**Biaxial strain in the (100) plane as a control on the strain normal to the plane of HfV2H4 (I4_1/a)**

At which biaxial strain in the (100) plane would the strain normal to the plane of HfV2H4 (I4_1/a) come to -1.054 %, within 0.200 %? We answered this with MACE-MPA-0 runs in MACE. The available runs covered -2, -1, +1 and +2 % and no other settings.

We started at +2 %, which gave -2.044 %.

+1 % came next and gave -1.039 %. It was chosen because the value had been too low and a crystal that is stretched in a plane usually gets thinner across it.

The value was within the tolerance, which ended the search.